# Which of the crystals that contain niobium reaches the target longitudinal speed of sound

Among 15 crystals that contain niobium, we look for a longitudinal speed of sound of 5.123 km/s, within 0.200 km/s, and run PET-OMAD-S in UPET on one candidate at a time.

Previous calculations supply the volume per atom for each candidate, listed here.

| candidate | volume per atom (Å³) |
|---|---|
| Ti2NbCN2 (Imm2) | 9.93 |
| Ta2NbN3 (P-6m2) | 10.65 |
| TaNbP2 (Pmm2) | 15.51 |
| HfNb3Si4 (Pm) | 15.51 |
| Nb3B2C (Amm2) | 11.91 |
| Nb4CN3 (P4/mmm) | 10.63 |
| Nb2C (P-3m1) | 13.83 |
| NbGaTe2 (P-3m1) | 24.23 |
| NbAg3Se4 (Imm2) | 25.61 |
| HfNb2Mo3N6 (P-6m2) | 10.24 |
| NbSiGeC (P3m1) | 16.12 |
| TaNbP2 (R-3m) | 15.85 |
| TiNb (CsCl type) | 16.76 |
| HfNb2CN2 (P3m1) | 11.01 |
| Nb6SnSb (Pm-3) | 18.08 |

Among crystals that contain niobium, a larger volume per atom mostly goes with a lower longitudinal speed of sound, according to earlier results. The search uses this to pick the next candidate.

For HfNb2CN2, the first candidate, we obtain a longitudinal speed of sound of 6.687 km/s.

Too high. The next candidate, TaNbP2 (Pmm2), has a larger volume per atom (15.51 Å³) and yields 6.031 km/s.

The result exceeds the target. We therefore pick Nb6SnSb, whose volume per atom is larger at 18.08 Å³, and obtain 5.227 km/s.

This crystal meets 5.123 km/s, and the search concludes.